The question is which of 13 crystals of space group Pmn2_1 has a density of 13.162 g/cm³, within 0.400 g/cm³. The density is calculated for one candidate at a time, with rev-vdW-DF2 in CP2K.

The following table gives one known value per candidate, the mean atomic mass.

| candidate | mean atomic mass (u) |
|---|---|
| InPt2Bi | 178.49 |
| PtIrSi2 | 110.87 |
| Ag2SiSn | 90.63 |
| Ge2SeS | 64.07 |
| Zn3MoN4 | 43.51 |
| Ga2AsBr | 73.57 |
| PbSe4S | 92.52 |
| SrSiS2F2 | 36.30 |
| Bi2Se2IBr | 130.45 |
| Al2AsP | 39.96 |
| HgSnB2C | 70.59 |
| Pd2SiSn | 89.91 |
| CaSe4S | 64.67 |

We use a rule from earlier results for crystals of space group Pmn2_1. In these crystals, the density mostly rises with the mean atomic mass. So a higher mean atomic mass points to a higher density. We start with Zn3MoN4. The calculation gives 5.813 g/cm³. Since the result is too low, the next candidate has a higher mean atomic mass. It is Bi2Se2IBr, whose mean atomic mass is 130.45 u. The calculation gives 6.661 g/cm³. This is below the target. A higher mean atomic mass should help. InPt2Bi has a mean atomic mass of 178.49 u, and its result is 14.078 g/cm³. The guiding rule and the results so far point to a mean atomic mass between 130.45 u and 178.49 u. Among the untried candidates, none falls in this interval. The search therefore ends here. Of all the results, InPt2Bi's value of 14.078 g/cm³ came closest.